We seek the biaxial strain in the (001) plane at which the volume per atom of GdGa3O6 (Cm) comes to 13.275 Å³, within 0.030 Å³. Each run is a calculation with PBE in VASP. The available runs are limited to 0, +1.2, +2.4 and +3.6 %.

A first calculation at 0 % gives 12.630 Å³. The value so far is too low. It is known that stretching a crystal usually gives it more volume. The next setting is therefore +2.4 %, on the side this points to. It gives 13.061 Å³. A linear estimate from the last two runs puts the target near +3.6 %. We run at +3.6 %, the closest available setting, and obtain 13.285 Å³. The result falls within the tolerance around the target. The search is complete after three runs.

The following table gathers the runs just described. Their order is the order of execution.

```
strain (%),volume per atom (Å³)
0,12.630
2.4,13.061
3.6,13.285
```